## Selecting from crystals that contain palladium by their bulk modulus

We look for a bulk modulus of 79.3 GPa, to within 4.0 GPa, among 9 crystals that contain palladium, calculating the candidates one by one with r2SCAN in the unnamed code.

The following table summarises what earlier calculations tell us about the volume per atom of each candidate.

| candidate | volume per atom (Å³) |
|---|---|
| AuPd3 (Cu3Au type) | 15.549 |
| Ni7Pd (Fm-3m) | 11.182 |
| GaPd5P (P4/mmm) | 14.753 |
| In4CuPd (P4/mmm) | 21.314 |
| Zr4NiPd3Sn4 (P-43m) | 20.840 |
| InAuPd2 (P-3m1) | 17.255 |
| CsKPdBr4 (Pmmm) | 38.501 |
| AlPd (R-3m) | 14.619 |
| Au7Pd (Fm-3m) | 17.169 |

Earlier results for crystals that contain palladium show that those with a larger volume per atom mostly have a lower bulk modulus, and we use this to guide the choice.

The first candidate is Au7Pd, and its bulk modulus comes out as 157.0 GPa.

To bring the result down, we choose In4CuPd, whose volume per atom is larger at 21.314 Å³. The calculation gives 79.0 GPa.

This crystal meets the target of 79.3 GPa within the tolerance, which ends the search after two runs.